The question is at which biaxial strain in the (001) plane the strain normal to the plane of GeSnO3 (C2/m) comes to 1.413 %, within 0.200 %. It was answered by calculations with rev-vdW-DF2 using VASP. Results can be obtained at -1.5, -0.75, +0.75 and +1.5 %, and at no other settings.

At +1.5 %, the first calculation yielded −1.382 %.

The result up to this point was too low. This, together with the fact that a crystal that is stretched in a plane usually gets thinner across it, led to +0.75 % being calculated next, and −0.732 % was obtained.

A straight line through the last two runs reaches the target at about −1.73 %. The nearest available setting, −1.5 %, gave 2.001 %.

According to a straight line through the two latest results, the target lies at about −1.02 %. At −0.75 %, the nearest possible setting, 0.905 % was obtained.

The search was concluded without success. Neighbouring settings −1.5 % and −0.75 % give results on either side of 1.413 %, but outside the tolerance. A linear estimate puts the target at roughly −1.10 %, while the best available result is 0.905 %, for −0.75 %.